### Dependence of the pressure of Ge (bcc) on volume per atom

We determine the volume per atom at which the pressure of Ge (bcc) reaches 0.2 GPa, within 0.7 GPa, using RPBE calculations in the unnamed plane-wave code. Calculations are available only at 17.455, 18.248, 19.041, 19.835, 20.628, 21.422 and 22.215 Å³.

The calculation at 19.041 Å³, the starting point, gives 2.1 GPa. The value so far is too high. Since a smaller volume means a higher pressure, the next run used 19.835 Å³, which gave 0.0 GPa. This result lies within the tolerance, which ends the search after two runs. Exactly 0.2 GPa would follow at about 19.759 Å³, by interpolation between the runs.